We look for the strain along [11-20] under uniaxial stress that brings the volume per atom of SiC (NiAs type) to 8.16 Å³, to within 0.01 Å³, calculating with LDA in SIESTA. The settings available for the runs were -2, -1, 0, +1 and +2 %, and no others.

Starting with 0 %, we get 8.29 Å³.

The value so far is too high. Since stretching a crystal usually gives it more volume, the next setting should lie on the side that corrects this, so we try -2 %, which gives 8.16 Å³.

The result is within the tolerance, so the search is complete after two runs in total.